**Crystals that contain silver screened by density**

With MACE-MPA-0 in MACE 0.3.16, 16 crystals that contain silver are calculated one at a time until a density within 0.200 g/cm³ of 7.231 g/cm³ is found.

For each candidate the mean atomic mass is known in advance. The table gives these values.

\begin{tabular}{lrr}
\hline
candidate & structure & mean atomic mass (u) \\
\hline
MgAgSb & half-Heusler & 84.6 \\
LiAgB2S4 & I-4 & 33.1 \\
MnAlAgPt & F-43m & 96.2 \\
Ti4CuAg & P4/mmm & 60.5 \\
AgBS2 & I-42d & 45.7 \\
AgAuSn6Bi2 & C2 & 143.5 \\
LiGa2Ag & Heusler & 63.6 \\
InAgS2 & P-4m2 & 71.7 \\
LiAg2 & P-62m & 74.2 \\
TaAl3Ag2 & P4mm & 79.6 \\
Rb3K3Ag2O2 & P-4m2 & 62.1 \\
Co2Cu3AgSn2 & R3m & 81.7 \\
TlAgSe2 & I-4m2 & 117.5 \\
LiAg2Sn & P4\_2/mmc & 85.3 \\
Mg12In2CdAg & I4/mmm & 46.3 \\
Co2NiAg & P4/mmm & 71.1 \\
\hline
\end{tabular}

The choice is guided by earlier results for crystals that contain silver: in most of them, a higher mean atomic mass is accompanied by a higher density.

1. AgBS2 is calculated first, giving a density of 4.689 g/cm³.
2. Too low. Moving to a higher mean atomic mass, the search takes LiAg2, whose mean atomic mass is 74.2 u, and obtains 7.298 g/cm³.

The crystal sought has thus been found, and the search is complete.